This search determines the share of Sb replaced by As that brings the lattice parameter b of AlGa3Sb4 (Amm2) to 8.43 Å (tolerance 0.03 Å). Each run is a MACE-MPA-0 calculation in MACE. Runs are available only at 0, 25, 50, 75 and 100 %.

A first calculation at 25 % yields 8.61 Å. The result is above the target. To learn the direction, a run at 75 % follows, which gives 8.27 Å.

A linear estimate from the last two runs puts the target near 51 %. The closest setting available is 50 %, and it yields 8.42 Å. This is within the tolerance, and the search ends.